It is asked at which share of N replaced by C the lattice parameter a of Si3N4 (P6_3/m) reaches 7.689 Å, within 0.007 Å. The question is answered by calculations with PBEsol in VASP 6.6.1. The settings open to calculation are restricted to 0, 3.12, 6.25 and 12.5 %.

A value of 7.762 Å results from the first run, at 12.5 %. A value that is too high was obtained in the first run, which used the end point of the range of settings. The remaining settings all lie on one side of it, and 6.25 % is taken next. It gives 7.690 Å. With this result the target of 7.689 Å is reached within the tolerance, and the search is ended.